This example asks at which strain along [010] under uniaxial stress the mean nearest-neighbour distance of NiPdSn2 (Pmc2_1) equals 2.6214 Å, to within 0.0004 Å. We answer it by calculations in UPET with PET-OMat-S. Calculations are available only at the following settings: -3, -1.5, 0, +1.5 and +3 %.

Our starting point is 0 %, which gives 2.6192 Å. The result is too low, but one run says nothing about the direction. A second run at +3 % gives 2.6160 Å. If we draw a straight line through the last two results, it meets the target near −2.1 %. We run at −1.5 %, the closest setting available, and obtain 2.6214 Å. With this, the target of 2.6214 Å is met within the tolerance, and the search is complete.